We wish to determine the biaxial strain in the (001) plane that brings the volume per atom of Ti2CuS4 (spinel) to 18.05 Å³, to within 0.03 Å³. The calculations are made in VASP with r2SCAN. It should be kept in mind that runs are possible at -2, -1, 0, +1 and +2 % and at no other settings.

We begin at 0 % and obtain 17.74 Å³.

Our result is too low, and we use what is known to decide the next step. As stretching a crystal usually gives it more volume, the appropriate setting is +2 %. With it we obtain 18.06 Å³.

The result meets the target of 18.05 Å³ within the tolerance, and no further runs are needed.